On the dependence of the Young's modulus of ZrN (rock salt) on share of Zr replaced by Hf

The aim is to find, by calculation with PBEsol in VASP, the share of Zr replaced by Hf for which the Young's modulus of ZrN (rock salt) equals 405 GPa within 2 GPa. Calculations are available at 0, 25, 50, 75 and 100 % and at no other settings.

At 75 %, the starting point, the result is 428 GPa.

Because one result cannot indicate the direction, and this one lies above the target, a second point at 100 % is calculated. It comes out at 435 GPa.

That step moved the value away from the target. The search therefore turns to the other side, to 50 %, which gives 421 GPa.

Moving the same way as before, but further, the next run at 25 % gives 413 GPa.

Since the value moved towards the target without getting there, 0 %, further in the same direction, is tried next and gives 405 GPa.

The target of 405 GPa is thereby met within the tolerance, after five runs in all.